### Target substitution energy in tin-doped crystals

Which of 12 tin-doped crystals has a substitution energy of 0.88 eV, within 0.06 eV? The substitution energy is calculated with PET-OMAD-S in UPET 0.3.1, one candidate at a time. The candidates and their distances to the site's neighbours, as obtained in earlier calculations, are as follows.

```
candidate,crystal structure,defect,mean distance to neighbours (Å)
InP,Imm2,"Sn-doped, −1.2% biaxial strain in the (110) plane, cell of 32 atoms",2.7085
NbMoN2,P-6m2,"Sn-doped, cell of 36 atoms",2.3065
InAlSb2,R3m,"Sn-doped, cell of 28 atoms",2.6903
AlGa2Sb2As,P3m1,"Sn-doped, cell of 24 atoms",2.7348
NiSb,NiAs type,"Sn-doped, cell of 32 atoms",2.6121
GaSb,zinc blende,"Sn-doped, cell of 32 atoms",2.6018
Ga,Cmce,"Sn-doped, cell of 32 atoms",2.8262
Al5GaSb6,Pm,"Sn-doped, cell of 24 atoms",2.8118
AlGaPN,Pmm2,"Sn-doped, cell of 32 atoms",2.2936
TiNbAl2Ru4,R-3m,"Sn-doped, cell of 32 atoms",2.6490
MgAlAu2,P6_3/mmc,"Sn-doped, cell of 32 atoms",2.7533
Al4CuRu,R-3m,"Sn-doped, cell of 24 atoms",2.8146
```

For tin-doped crystals, earlier results indicate that the substitution energy is mostly lower where the distance to the site's neighbours is larger. The choice of candidates follows this trend.

The search begins with Sn-doped NbMoN2, which gives 2.69 eV.

The result exceeds the target. Moving to a larger distance to the site's neighbours, we take Sn-doped MgAlAu2 (2.7533 Å), which gives 0.76 eV.

Joining the last two results by a straight line gives a distance to the site's neighbours of roughly 2.7255 Å. Among those left, Sn-doped AlGa2Sb2As is nearest at 2.7348 Å. It yields 0.55 eV.

For Sn-doped AlGa2Sb2As, the rule of thumb fails: the result moved away from the target. The distance to the site's neighbours alone does not settle the matter, so the search goes on. To bring the value up, Sn-doped TiNbAl2Ru4 is chosen for its smaller distance to the site's neighbours of 2.6490 Å. It yields 0.88 eV.

With this result the crystal in question is found, after four runs.